This search goes through 8 crystals of space group P-4m2 one at a time, calculating the shear modulus with PBE+D3 in SIESTA 5.4.2, until one reaches 39.09 GPa within 1.00 GPa.

The table below gives the volume per atom of every candidate, taken from earlier calculations.

| candidate | volume per atom (Å³) |
|---|---|
| CdHgS2 | 25.056 |
| Ga2AsP | 22.178 |
| MgHgS2 | 24.288 |
| GaInP2 | 23.515 |
| GaAlSb2 | 29.804 |
| AlInAs2 | 26.180 |
| HgCdTe2 | 34.346 |
| MgHgI4 | 41.468 |

The choice is steered by earlier results for crystals of space group P-4m2, in which volume per atom and shear modulus mostly move in opposite directions, a larger volume per atom going with a lower shear modulus. The first candidate is HgCdTe2, and its shear modulus comes out as 14.43 GPa. Since that is too low, Ga2AsP is run next for its smaller volume per atom (22.178 Å³). It gives 44.33 GPa. By a linear estimate the target sits at a volume per atom of about 24.310 Å³, so the next candidate is MgHgS2, with 24.288 Å³, the nearest of those left. Result: 14.40 GPa. On a straight line through the last two results, the target would lie at a volume per atom of roughly 22.547 Å³. Among the remaining candidates GaInP2 comes closest, with 23.515 Å³. It gives 38.48 GPa. That is the one. Four runs in all.